At what pressure does the electronic permittivity of Al2CO (P-6m2) reach 5.27, within 0.01? Calculations with PBEsol in Quantum ESPRESSO answer this. The choice of setting is limited to 0, 3, 6 and 9 GPa.

The first run, at 0 GPa, gives 5.32. The first run sat at the edge of the available settings. It came out too high. Settings on only one side are left to try. The run with 6 GPa gives 5.23. A straight line through the last two runs reaches the target at about 3.3 GPa. The nearest available setting is 3 GPa. It gives 5.27. This is within the tolerance of the target. The search ends.